Biaxial strain in the (001) plane as a handle on the in-plane stress of Al6CoPtRu4 (P4/mmm)

For Al6CoPtRu4 (P4/mmm), we want the biaxial strain in the (001) plane that gives an in-plane stress of -2.079 GPa within 0.400 GPa. Calculations with r2SCAN in VASP settle this. Keep in mind that runs can be done only at -1, -0.5, +0.5 and +1 %.

Our first run is at +0.5 %. It yields 1.873 GPa. The value so far is too high. Since more stretching needs more tensile stress, the next run uses -0.5 %, which gives -1.871 GPa. That is close enough to the target of -2.079 GPa, and the search stops.